For NbC (rock salt), the Fermi velocity should reach 8.059 ×10⁵ m/s, within 0.008 ×10⁵ m/s. The biaxial strain in the (111) plane needed is found with PBE in GPAW 26.7.0. Calculations are available only at -4.5, -3, -1.5 and 0 %.

The search starts at -4.5 %, which gives 8.197 ×10⁵ m/s. At the first setting, which lies at one end of those available, the value is too high. It follows that the next candidate is -3 %. This run gives 8.116 ×10⁵ m/s.

Through the last two results, a straight line meets the target at about -1.9 %, so the next run is at -1.5 %. It gives 8.053 ×10⁵ m/s. That lies close enough to the target of 8.059 ×10⁵ m/s, and the search stops here.